Which biaxial strain in the plane normal to [001] gives MoSe2 (2H-MoS2 type) the wanted shortest interatomic distance

The task is to find the biaxial strain in the plane normal to [001] that brings the shortest interatomic distance of MoSe2 (2H-MoS2 type) to 2.510 Å within 0.005 Å. I use r2SCAN+rVV10 in the unnamed code for each run. The settings available to me are -4.79, -0.56, 0 and +2.08 %, and nothing in between.

At 0 % I obtain 2.528 Å. The result is too high. I know that stretching a crystal usually moves its atoms apart, so the next setting is -4.79 %. It gives 2.499 Å. I choose -0.56 %, which lies between -4.79 % and 0 %, because the target lies between their results. This gives 2.524 Å. Between the neighbouring settings -4.79 % and -0.56 % the result passes the target of 2.510 Å, but neither comes close enough. The nearest is -4.79 % at 2.499 Å. Interpolating linearly, I estimate the target would be reached at about -2.93 %.